This section follows a search for the biaxial strain in its plane that gives MoSe2 (single layer) a maximum zone-centre phonon frequency without LO shift of 355.48 cm⁻¹, within 0.60 cm⁻¹, the maximum zone-centre phonon frequency without LO shift being calculated with r2SCAN in GPAW. The calculations, however, can be carried out only at the settings -2, -1, 0, +1 and +2 %, and the answer must therefore be sought among these values.

At 0 %, the starting point, the result is 352.74 cm⁻¹. This is too low, and since a single run does not show which way to go, a second run is made at −1 %. It gives 355.82 cm⁻¹. That is close enough to 355.48 cm⁻¹, so no further run is needed.